The aim is to find, among 14 films that contain lead, one whose electron affinity equals 3.8 eV within 0.1 eV. Candidates are calculated one at a time with LAK, using VASP. The geometries entering these calculations had been relaxed with PBEsol. For each candidate, the band gap from earlier calculations is given below.

```
candidate,crystal structure,film,band gap (eV)
PbSnS2(10-10),R-3m,5.9 Å,0.6
Pb5TeSe2S2(11-20),R-3m,8.6 Å,1.5
PbSe(110),–,"9 Å, Pb at the surface",1.5
Pb2SeS(110),P4mm,18.4 Å,1.4
SnPb4Se5(010),R-3m,8.6 Å,1.1
Pb3SeS2(110),I4/mmm,6.0 Å,2.0
Pb3Te2Se(110),I4/mmm,12.7 Å,1.4
SnPbSe2(110),–,"9 Å, Sn at the surface",1.2
Pb2TeSe(11-20),R-3m,8.9 Å,1.3
PbF2(010),Pnma,5.8 Å,4.9
PbS(001),rock salt,14.7 Å,1.3
PbTe(001),rock salt,16.1 Å,1.1
MgPbO2(100),P4/nmm,8.0 Å,2.1
CdPbTeSe(11-20),P3m1,9.2 Å,1.7
```

The choice of candidates follows a trend from earlier results for films that contain lead: a larger band gap mostly comes with a smaller electron affinity.

1. The first candidate is PbS(001), with a calculated electron affinity of 3.1 eV.
2. Being below the target, the result calls for a smaller band gap. The next candidate, PbSnS2(10-10) at 0.6 eV, gives 3.8 eV.

With a result matching 3.8 eV, this crystal is the one sought, identified after two runs.